The aim of this part is to find the strain along [110] under uniaxial stress at which the minimum direct gap of ZnTe (zinc blende) reaches 1.201 eV, to within 0.010 eV, using PBE calculations in SIESTA. Only the settings -4.5, -3, -1.5 and 0 % were available for the runs.

The search begins at 0 %, where the result is 1.281 eV. Run one used an end setting and came out too high. That leaves settings on one side only. Next is -3 %, which gives 1.176 eV. Because the target falls between the values at -3 % and 0 %, I ran the next calculation at -1.5 %, in between, and obtained 1.232 eV. Neither -3 % nor -1.5 % meets the tolerance, although the target of 1.201 eV lies between their results and the two settings are neighbours. The closest result is 1.176 eV, from -3 %. Drawing a straight line between both results gives about -2.3 % for the target.